### Locating the biaxial strain in the (110) plane at which CdCu2SiTe4 (I-42m) reaches a target density

Using PBEsol in VASP 6.6.1, we look for the biaxial strain in the (110) plane at which the density of CdCu2SiTe4 (I-42m) equals 6.07 g/cm³ to within 0.02 g/cm³. The choice is limited to -2.4, -1.2, 0, +1.2 and +2.4 %. Runs at other settings are not possible.

The search begins at +1.2 %, with a result of 5.82 g/cm³. The result so far is too low, and stretching a crystal usually lowers its density. On that basis the search continues with −1.2 %, which returns 5.99 g/cm³. The last two points, joined by a straight line, suggest about −2.3 %. We take the nearest available setting, −2.4 %, which gives 6.07 g/cm³. Since this is within the tolerance, we stop here.

Below, the same runs are set out in a single table, in the order in which they were carried out.

```
strain (%)  density (g/cm³)
1.2                    5.82
−1.2                   5.99
−2.4                   6.07
```